At which shear strain between [1-100] and [11-20] does Mg3Zn2O5 (R-3m) reach a mean nearest-neighbour distance of 2.099 Å, within 0.001 Å? PBEsol calculations in VASP answer this. The search is restricted to the settings 0, +1.12, +2.25 and +3.38 %.

The run at 0 % comes out at 2.111 Å.

With the extreme setting the value is too high, which leaves settings on one side only. +1.12 % comes next and gives 2.105 Å.

A straight line through the last two runs reaches the target near +2.2 %. The nearest available setting, +2.25 %, gives 2.099 Å.

The target of 2.099 Å is met within the tolerance, and the search stops here.